### Finding the share of As replaced by P that gives Ga7Sb3As4 (R3) a chosen mean nearest-neighbour distance

The question is at which share of As replaced by P the mean nearest-neighbour distance of Ga7Sb3As4 (R3) reaches 2.478 Å, within 0.004 Å. Calculations with PBE in VASP answer it. The available runs are limited to 0, 25, 50, 75 and 100 %.

The first run, at 100 %, gives 2.452 Å.

Too low a result at the end of the range leaves only one direction open. The first run gave such a result. The next run therefore uses 50 %. It yields 2.476 Å.

This lies close enough to the target of 2.478 Å. The search stops after two runs.